**Selecting a crystal with a target change in volume per atom from lead-doped crystals that contain tellurium**

Calculations with r2SCAN in the unnamed plane-wave code are used to search 9 lead-doped crystals that contain tellurium for one whose change in volume per atom comes to 2.7 %, allowing a deviation of 0.1 %, with one candidate calculated at a time.

Earlier calculations have already provided the distance to the site's neighbours for every candidate, and these values are collected below.

```
candidate	crystal structure	defect	mean distance to neighbours (Å)
Zn2AlCuTe4	I-42m	Pb-doped, cell of 40 atoms	2.979
InTe	rock salt	Pb-doped, cell of 32 atoms	3.183
Mg2InAgTe4	I-42m	Pb-doped, cell of 40 atoms	3.008
NbAu3Te4	P-43m	Pb-doped, cell of 32 atoms	3.054
La4InTe3	I4/mmm	Pb-doped, cell of 32 atoms	3.270
GaCuTe2	I-42d	Pb-doped, cell of 32 atoms	2.967
Ga2Ag2TeSe3	Fmm2	Pb-doped, cell of 32 atoms	2.973
InCuTe2	I-42d	Pb-doped, cell of 32 atoms	3.012
Ga2TeS2	I4_1md	Pb-doped, cell of 30 atoms	2.799
```

Previous results for lead-doped crystals that contain tellurium suggest an opposing trend: where the distance to the site's neighbours is larger, the change in volume per atom is mostly smaller, and the search draws on this.

1. Starting with Pb-doped InCuTe2, the calculation gives a change in volume per atom of 1.3 %.
2. The result is too low, so a candidate with a smaller distance to the site's neighbours is needed, and Pb-doped GaCuTe2, at 2.967 Å, gives 2.7 %.

This is accordingly the crystal that the search set out to find.